**Minimum direct gap of InSb (zinc blende) as a function of thickness of a film with (110) faces**

At which thickness of a film with (110) faces does the minimum direct gap of InSb (zinc blende) come to 1.39 eV? The answer is found by calculations with revPBE in GPAW 26.7.0. A deviation of up to 0.04 eV is accepted. Before these calculations, the structures had been relaxed with r2SCAN. The available settings are limited to 4.7, 7, 9.4 and 11.7 Å.

The search starts at 11.7 Å. The result is 0.64 eV. The first run used the setting at one end of the range, and its value is too low. Only settings on one side of it remain. The next run uses 7 Å. It gives 0.89 eV. The last step went in the right direction but not far enough. The next run goes further, to 4.7 Å. It gives 1.40 eV. The result matches the target of 1.39 eV within the tolerance. No further runs are needed.